Finding the wanted mean nearest-neighbour distance among crystals that contain lithium

Among 12 crystals that contain lithium, I look for one with a mean nearest-neighbour distance of 2.3513 Å, within 0.0500 Å, calculating one candidate at a time with PBEsol in VASP. The table below lists the mean atomic mass of each candidate, which is already known.

```
candidate            mean atomic mass (u)
Li4In2CoAg (R3m)                     53.0
Li3Ag2F5 (I4/mmm)                    33.2
Cs2LiBiCl6 (P4/mmm)                  69.4
LiAlSe2 (I-42d)                      48.0
LiBi6Se8 (R-3)                      126.2
Li2CO3 (P6_3/mcm)                    12.3
LiSmO2 (P6_3/mmc)                    47.3
CaLiO2 (P4/mmm)                      19.8
CsLiMoS4 (F-43m)                     52.0
LiMg2Au (R-3m)                       63.1
Li2HfNiS4 (P2/m)                     47.4
LiClO4 (P4_2/nmc)                    17.7
```

I let earlier results for crystals that contain lithium guide the choice. In those, the mean nearest-neighbour distance is mostly larger where the mean atomic mass is higher.

I start with Li3Ag2F5, which gives 2.0422 Å.

The result falls short, so a crystal with a higher mean atomic mass comes next. For Li4In2CoAg (53.0 u) I get 2.6407 Å.

The linear estimate from the last two results points to a mean atomic mass of about 43.4 u. LiSmO2 is nearest among those left, with 47.3 u, and comes out at 1.9187 Å.

Since the result lies below the target, I pick CsLiMoS4, whose mean atomic mass is higher at 52.0 u. It gives 2.4941 Å.

Since the result lies above the target, I pick Li2HfNiS4, whose mean atomic mass is lower at 47.4 u. It gives 2.3748 Å.

It falls within the tolerance, so this crystal is the one, found after five runs.